To pin down the share of Si replaced by Ge at which FeSi2 (P4/mmm) had a mean nearest-neighbour distance of 2.375 Å, within 0.006 Å, a series of PBEsol runs was made in the unnamed code. Only a fixed set of settings was available for the simulations: 0, 25, 50, 75 and 100 %.

A first calculation at 0 % yielded 2.336 Å.

Since the first run, at one end of the settings, had landed too low, the remaining candidates all lay on one side of it. The calculation at 50 % followed and returned 2.364 Å.

The last two runs, joined by a straight line, pointed to roughly 70 %. At 75 %, the closest setting on offer, the result was 2.396 Å.

The target of 2.375 Å lay between the results for 50 % and 75 %, two neighbouring settings, but neither came within the tolerance. The closer of the two was 50 %, at 2.364 Å. A straight line between the two results reached the target at about 59 %.